**Finding the shear strain between [100] and [001] that gives YPO4 (I4_1/amd) a chosen minimum direct gap**

The minimum direct gap of YPO4 (I4_1/amd) is to reach 6.739 eV within 0.005 eV. The shear strain between [100] and [001] needed is found by calculations with SCAN in VASP 6.6.1. Prior structure relaxation: r2SCAN. The available settings are limited to 0, +2.25, +4.5 and +6.75 %.

At +6.75 % the value is 6.681 eV. The first run used the extreme setting, and its value was too low, so only settings on one side remain. Next is +4.5 %, giving 6.736 eV. That matches 6.739 eV within tolerance, and the search stops here, after two runs.